Which biaxial strain in the (110) plane gives Zr2HfTi2N5 (I4/mmm) a density of 7.948 g/cm³, within 0.030 g/cm³? We address this with SevenNet-0 calculations in SevenNet 0.13.0. Calculations are available only at -2.4, -1.2, 0, +1.2 and +2.4 %.

The first run, at 0 %, gives 7.795 g/cm³. The result to date is too low. The next step follows from the fact that stretching a crystal usually lowers its density. Setting −1.2 % gives 7.927 g/cm³. This agrees with the target within the tolerance, and the search ends.